Among 14 crystals that contain carbon, one with a shear modulus of 153.1 GPa to within 8.0 GPa was sought. Candidates were calculated one at a time with PET-MAD-S 1.6 in UPET.

Each candidate's volume per atom has been obtained in earlier calculations. The values are summarised in the following table.

| candidate | structure | volume per atom (Å³) |
|---|---|---|
| GeSiC2 | I-42d | 11.1 |
| Ge2Pb9C | P3m1 | 34.4 |
| V3W2C5 | I-4m2 | 12.0 |
| VWC2 | Pmm2 | 9.9 |
| Zr3HfCN3 | Amm2 | 12.3 |
| Ge2Sn3PbC2 | R3m | 22.6 |
| TaSi4C5 | R3m | 11.1 |
| Ta8C5 | R-3m | 13.1 |
| Ta3V2C5 | C2/m | 10.3 |
| Si14GeC | P-42m | 18.8 |
| TiSiC2 | P-4m2 | 11.7 |
| Ta4CN2 | I4/mmm | 12.0 |
| Ta3WC2 | P-3m1 | 13.4 |
| Nb2V2CN3 | P3m1 | 9.9 |

Earlier results for crystals that contain carbon show that those with a larger volume per atom mostly have a lower shear modulus. This trend guided the choice of candidates.

1. The search opens with Nb2V2CN3, whose shear modulus comes out at 206.5 GPa.
2. The value lies above the target. The search therefore moves to Ta3WC2, whose volume per atom of 13.4 Å³ is larger, and obtains 128.0 GPa.
3. Next, Zr3HfCN3 is chosen, since its volume per atom of 12.3 Å³ lies nearest to 12.3 Å³, where a straight line through the last two results meets the target. It gives 149.7 GPa.

This crystal is therefore the one sought, and the search ends here.